Niobium-doped crystals that contain oxygen with a desired substitution energy

Which of 11 niobium-doped crystals that contain oxygen has a substitution energy of 1.28 eV, within 0.20 eV? We calculate the substitution energy one candidate at a time with r2SCAN in VASP. From earlier calculations, the candidates have the following changes in volume per atom:

| candidate | crystal structure | defect | change in volume (%) |
|---|---|---|---|
| ScTaSiGeO8 | I-4m2 | Nb-doped, cell of 48 atoms | 0.014 |
| Na2WO4 | spinel | Nb-doped, cell of 28 atoms | 0.928 |
| LuYTa2O8 | C2 | Nb-doped, cell of 24 atoms | 0.001 |
| Ta2O5 | Cmmm | Nb-doped, cell of 28 atoms | -0.033 |
| LaYTa2O8 | C2 | Nb-doped, cell of 24 atoms | 0.048 |
| HfO2 | P4_2/nmc | Nb-doped, cell of 24 atoms | -0.371 |
| IrRuO4 | Cmmm | Nb-doped, cell of 24 atoms | 1.577 |
| ZrHf3O8 | Amm2 | Nb-doped, cell of 24 atoms | -0.436 |
| Zr3TiO8 | I-42m | Nb-doped, cell of 48 atoms | -0.539 |
| YVO4 | I4_1/amd | Nb-doped, cell of 36 atoms | 1.582 |
| HfTiO4 | Pmma | Nb-doped, cell of 24 atoms | 1.827 |

Earlier results show that niobium-doped crystals that contain oxygen with a larger change in volume per atom mostly have a lower substitution energy. The selection follows this trend.

First, Nb-doped YVO4 is calculated: -0.34 eV.

This is too low, so a crystal with a smaller change in volume per atom follows: Nb-doped Na2WO4 (0.928 %), giving 1.38 eV.

This crystal fulfils the requirement, and the search is complete after two runs.